### Screening crystals that contain arsenic by formation energy

Using PW91 in SIESTA, we search 13 crystals that contain arsenic for one with a formation energy of -0.25 eV/atom, allowing a deviation of 0.02 eV/atom. Candidates are calculated one at a time.

Before the search begins, the mean atomic mass is known for every candidate. The table lists these values.

| candidate | structure | mean atomic mass (u) |
|---|---|---|
| Al2InAsN2 | P3m1 | 45 |
| AlIn2SbAs2 | I-4m2 | 88 |
| Ga4As3P | Cm | 67 |
| AlGaInAs3 | P3m1 | 73 |
| NiAs | NiAs type | 67 |
| Hg2AsCl | R3m | 128 |
| Cu2AuAsS4 | P-42m | 66 |
| ZnPtAs2 | R3m | 103 |
| Al4Ga3As2P5 | R3m | 44 |
| HgPtAs2 | R3m | 136 |
| Al3Sb2As | I-4m2 | 67 |
| Mg3As2 | P-3m1 | 45 |
| AlInAs2 | P-6m2 | 73 |

Among crystals that contain arsenic, earlier results suggest that the formation energy is mostly higher when the mean atomic mass is higher. The search makes use of this trend. The first candidate is Al4Ga3As2P5, with a formation energy of -0.54 eV/atom. Since the result is below the target, we look for a higher mean atomic mass. AlIn2SbAs2, at 88 u, gives -0.26 eV/atom. This result meets the tolerance, so this crystal is the one we wanted.